The density of LiNbSO2 (Cc) should come to 3.83 g/cm³ (tolerance 0.01 g/cm³). The biaxial strain in the (001) plane is varied, and each setting is calculated with SevenNet-0 in SevenNet. We can set up runs at 0, +0.75, +1.5 and +2.25 % and at no other setting.

The first setting tried is 0 %, which gives 3.89 g/cm³. So far the value is too high. Known from physics: stretching a crystal usually lowers its density. Next run uses +1.5 % and gives 3.83 g/cm³. This meets the target of 3.83 g/cm³. Search ends.